Here the aim is to adjust the pressure until the mean nearest-neighbour distance of SnPbSeS (R3m) comes within 0.0030 Å of 2.9087 Å. Each run is a calculation with r2SCAN in VASP. It should be kept in mind that runs are possible at 0, 1, 2 and 3 GPa and at no other settings.

At 0 GPa, the calculated value is 2.9569 Å. The current value is too high. From physics we expect the following: pressure usually brings the atoms closer together. Following this, we continue with 1 GPa and obtain 2.9384 Å. The last two runs define a straight line, which crosses the target at approximately 2.6 GPa. At the nearest available setting, 3 GPa, we obtain 2.9068 Å. The value agrees with the target of 2.9087 Å within the tolerance, which concludes the search after three runs.

For reference, every run from the preceding steps is collected in the following table, in the order of execution.

\begin{tabular}{lr}
\hline
pressure (GPa) & mean nearest-neighbour distance (Å) \\
\hline
0 & 2.9569 \\
1 & 2.9384 \\
3 & 2.9068 \\
\hline
\end{tabular}